# Finding the pressure that gives GeSn3O4 (Cm) a target volume per atom

Here we search for the pressure that brings the volume per atom of GeSn3O4 (Cm) to 16.3 Å³ within 0.1 Å³, using rev-vdW-DF2 in VASP. Only 0, 1.5, 3 and 6 GPa can be chosen as settings for a run.

We start at 0 GPa and obtain 17.2 Å³. The value so far is too high. Since pressure lowers the volume per atom, the next run uses 3 GPa, which gives 15.8 Å³. From the last two runs, a straight line suggests 1.9 GPa. We take the nearest available setting, 1.5 GPa, and obtain 16.3 Å³. This is close enough to 16.3 Å³, so the search is complete after three runs.

For reference, all of these runs are collected here in the order they were carried out.

```
pressure (GPa)  volume per atom (Å³)
0                               17.2
3                               15.8
1.5                             16.3
```